### Tuning the volume per atom of Al5CuAg4 (P-6m2) through the pressure

We look for the pressure that gives Al5CuAg4 (P-6m2) a volume per atom of 15.96 Å³, within 0.04 Å³, using PET-OMat-S calculations in UPET. The available runs cover 0, 1.5, 3 and 4.5 GPa and nothing in between.

At 0 GPa, the first calculation yields 16.18 Å³. So far the result is too high, and pressure lowers the volume per atom. That points the search toward 1.5 GPa, where the value becomes 15.94 Å³. The value meets the target of 15.96 Å³ within the tolerance. The search is complete after two runs. Between the runs, interpolation puts the exact value of 15.96 Å³ at about 1.37 GPa.